Question for this entry: which of the 13 crystals of space group R-3m reaches a band gap of 2.039 eV (within 0.090 eV)? Each candidate gets its own vdW-DF-cx calculation in VASP. The structures are not relaxed at this level. I took them from an r2SCAN relaxation done beforehand. I list the known mean atomic mass of every candidate here:

<table>
<tr><th>candidate</th><th>mean atomic mass (u)</th></tr>
<tr><td>Zn2GaIn3O8</td><td>48</td></tr>
<tr><td>TiSn3S8</td><td>55</td></tr>
<tr><td>TiSn3Se8</td><td>86</td></tr>
<tr><td>InBiTe2</td><td>145</td></tr>
<tr><td>GaIn3Cd2O8</td><td>55</td></tr>
<tr><td>Ti5Al2C3</td><td>33</td></tr>
<tr><td>Mg2GaIn3O8</td><td>42</td></tr>
<tr><td>ZnCN2</td><td>26</td></tr>
<tr><td>SrCa2P2O8</td><td>28</td></tr>
<tr><td>ZrTiN2</td><td>42</td></tr>
<tr><td>TiSn3Te8</td><td>119</td></tr>
<tr><td>GaInTe2</td><td>110</td></tr>
<tr><td>CdCN2</td><td>38</td></tr>
</table>

For crystals of space group R-3m, earlier results suggest that when the mean atomic mass is higher, the band gap is mostly smaller. That guides my next pick.

First run: TiSn3Se8, with a band gap of 0.000 eV.

Too low. I moved to CdCN2, whose mean atomic mass is lower (38 u), and got 2.311 eV.

Too high. I moved to Mg2GaIn3O8, whose mean atomic mass is higher (42 u), and got 2.082 eV.

This is within tolerance, so the search ends here after three runs.